Which of 11 crystals that contain nitrogen has a phonon-limited hole mobility at 300 K of 121.99 cm²/(V s), give or take 2.00 cm²/(V s)? To answer this, we calculate the phonon-limited hole mobility at 300 K of one candidate after another, using r2SCAN in VASP. For the mobility, the bands were fitted to HSE06 in VASP, and the electron–phonon couplings come from a GGA in Quantum ESPRESSO. The table below lists the effective hole mass of every candidate, taken from earlier calculations.

```
candidate	hole mass (mₑ)
GaN (zinc blende)	0.377
YSc2InN4 (P2/m)	0.437
Al2PN (Pmc2_1)	0.449
GaN (rock salt)	0.646
Al4PN3 (Pm)	0.394
GaN (wurtzite)	0.431
YSc2InN4 (Cm)	0.663
B3P2N (Imm2)	0.279
BeGeN2 (I-42d)	0.524
InSiCN (P3m1)	0.540
ZnMoN2 (P6_3/mmc)	0.796
```

For crystals that contain nitrogen, earlier results suggest that a larger effective hole mass mostly goes with a lower phonon-limited hole mobility at 300 K. This trend helps us decide which candidate to try next. Our first choice is GaN (rock salt). Its phonon-limited hole mobility at 300 K is 82.24 cm²/(V s). The result lies below the target. Following the rule of thumb, we pick a crystal whose effective hole mass is smaller, namely InSiCN (0.540 mₑ), and obtain 53.36 cm²/(V s). Contrary to the rule of thumb, InSiCN takes us further from the target. Clearly the effective hole mass does not decide everything, and the search goes on. Since we are below the target, the next candidate should have a smaller effective hole mass. We choose BeGeN2, whose effective hole mass is 0.524 mₑ, and get 119.98 cm²/(V s). Too low. A crystal with a smaller effective hole mass should bring us closer, so we try Al2PN with 0.449 mₑ, which gives 115.13 cm²/(V s). The result for Al2PN moved away from the target, against the rule of thumb, so the effective hole mass is not all that counts. We continue the search. Because the value is below the target, we look for a smaller effective hole mass and take YSc2InN4 (P2/m) (0.437 mₑ). Its result is 121.70 cm²/(V s). The search among the crystals is complete, since this one meets the target of 121.99 cm²/(V s).